Among 12 crystals that contain germanium, one is sought whose transverse speed of sound is 1.83 km/s within 0.07 km/s. Calculations with PET-OMat-S in UPET are run on one candidate after another. For reference, the table below gives the mean nearest-neighbour distance of the candidates, taken from earlier calculations.

```
candidate   structure  mean nearest-neighbour distance (Å)
ZnGeN2           P3m1                                1.893
NiPtIr2Ge4         Pm                                2.460
Hf8AlGe3         P422                                2.774
SiGe         wurtzite                                2.421
W2MoSi4Ge2       C2/m                                2.620
Si5GeP2N6          Pm                                1.823
Si4Ge5Sn          I-4                                2.447
ZnGeAsP           R3m                                2.413
Y2Au2GeSn        P3m1                                2.833
Pd5PtGe3         Amm2                                2.542
BaCuGe3          I4mm                                2.739
AlCo2Ge2        P-3m1                                2.396
```

In earlier results for crystals that contain germanium, the transverse speed of sound was mostly lower where the mean nearest-neighbour distance was larger. This helps decide which candidate to try.

Candidate one is ZnGeAsP, which gives 2.25 km/s. The result is too high. We move to Pd5PtGe3, whose mean nearest-neighbour distance is larger at 2.542 Å, and get 1.80 km/s. That fits the target of 1.83 km/s. The crystal is found after two runs.